## Searching among crystals of space group P6_3mc for a crystal with a prescribed minimum direct gap

We search 9 crystals of space group P6_3mc for a crystal with a minimum direct gap of 1.018 eV, accepting deviations up to 0.200 eV. Each candidate is calculated separately with r2SCAN+D4 in the unnamed code. Earlier calculations provide the volume per atom for every candidate, and these values are collected in the table below.

```
candidate  volume per atom (Å³)
AsH4F                      26.5
SiC                        10.3
H4NF                       10.1
CdSe                       28.5
ZnS                        19.4
GaInSe2                    27.2
MgSe                       26.0
ZnSe                       22.5
GaInS2                     24.1
```

Among crystals of space group P6_3mc, a larger volume per atom has in earlier results mostly gone together with a smaller minimum direct gap. The search uses this to decide which candidate to try.

For GaInS2, with which the search opens, the result is 1.507 eV.

The result is above the target, so we continue with MgSe, a candidate with a larger volume per atom (26.0 Å³), and obtain 3.382 eV.

With MgSe the value moved in the wrong direction, so the volume per atom alone does not decide the result. Nevertheless, the search is continued. Since the result lies above the target, we turn to a crystal with a larger volume per atom, namely CdSe at 28.5 Å³. It gives 1.075 eV.

The crystal therefore matches the target within the tolerance and is the one the search was looking for.